Here the search runs over 8 crystals of space group R-3m that contain fluorine. The aim is an elastic constant C11 of 122.61 GPa, within 5.00 GPa, and each candidate is calculated separately with SevenNet-0 in SevenNet. Earlier calculations give the volume per atom of every candidate. These values are collected in the following table.

<table>
<tr><th>candidate</th><th>volume per atom (Å³)</th></tr>
<tr><td>ScCuF4</td><td>12.5</td></tr>
<tr><td>KIF2</td><td>24.3</td></tr>
<tr><td>LuAgF4</td><td>14.7</td></tr>
<tr><td>BaCaF4</td><td>17.4</td></tr>
<tr><td>LiScF4</td><td>11.5</td></tr>
<tr><td>ScAgF4</td><td>13.7</td></tr>
<tr><td>NaIF2</td><td>22.6</td></tr>
<tr><td>K4LiF5</td><td>17.3</td></tr>
</table>

For crystals of space group R-3m that contain fluorine, previous results indicate that the volume per atom and the elastic constant C11 tend to move in opposite directions, those with a larger volume per atom mostly having a lower elastic constant C11. We use this to pick candidates.

First we calculate BaCaF4, which gives 80.30 GPa. Too low. Following the rule of thumb, we choose ScAgF4, whose volume per atom of 13.7 Å³ is smaller, and find 100.91 GPa. To bring the value up, we move to a smaller volume per atom and take LiScF4, at 11.5 Å³. The calculation gives 131.24 GPa. A straight line through the last two points meets the target at a volume per atom of about 12.1 Å³. The nearest candidate left, ScCuF4 with 12.5 Å³, gives 120.41 GPa. The result meets the target of 122.61 GPa within the tolerance, and this crystal is the one sought.